Calculations with mBJ in VASP 6.6.1 are carried out on 11 crystals that contain nitrogen, one at a time, to find one with a minimum direct gap of 4.2 eV, within 0.2 eV. Prior to these calculations, all structures were relaxed with PBEsol. The known values of mean atomic mass for the candidates are given below.

| candidate | mean atomic mass (u) |
|---|---|
| Al4InN5 (R-3m) | 29.3 |
| Sc2AlGa3PN5 (P3) | 35.6 |
| La3Al3N2O6 (Cm) | 44.4 |
| Sc2AlInN4 (Pmm2) | 36.0 |
| Si3N4 (P31c) | 20.0 |
| ScAl2In3N6 (P3m1) | 44.0 |
| AlGa3In2N6 (Cm) | 45.8 |
| Ta3N5 (Cmcm) | 76.6 |
| BN (wurtzite) | 12.4 |
| YAlN2 (P-4m2) | 36.0 |
| ScBN2 (R3m) | 20.9 |

For crystals that contain nitrogen, previous results indicate that the minimum direct gap is mostly smaller where the mean atomic mass is higher. The next candidate is chosen on this basis. The first calculation is carried out for Ta3N5 and yields a minimum direct gap of 2.4 eV. Being below the target, this result points to a crystal with a lower mean atomic mass. AlGa3In2N6, whose mean atomic mass is 45.8 u, gives 2.1 eV. Contrary to expectation, the result for AlGa3In2N6 is further from the target. The mean atomic mass alone does not account for the behaviour, and the search continues. As the result is too low, a candidate with a lower mean atomic mass is taken next. For Sc2AlGa3PN5 (35.6 u), the calculation gives 3.3 eV. From the last two results, a linear estimate indicates a mean atomic mass of approximately 27.9 u. The next candidate is therefore Al4InN5 (29.3 u), with the result 4.2 eV. This is the crystal that was sought, and the search concludes here.